**Finding the pressure that gives Si3Ge2 (Cm) a wanted lattice parameter a**

For Si3Ge2 (Cm), we search for the pressure that yields a lattice parameter a of 12.90 Å, allowing a deviation of 0.01 Å. Each trial is a calculation with Tersoff in LAMMPS. A run is possible at each of 0, 1, 2 and 3 GPa, and these are the only settings we can use.

Starting at 2 GPa, we obtain 12.85 Å.

The result up to this point is too low. It is known that pressure usually shortens the lattice parameters, so the setting has to be shifted accordingly, and with 0 GPa the calculation gives 12.95 Å.

A linear estimate from the last two runs places the target at roughly 1.0 GPa, so the next run is at the nearest available setting, 1 GPa. It gives 12.90 Å.

The result is close enough to the target value of 12.90 Å to fall within the tolerance, and the search is complete after three runs.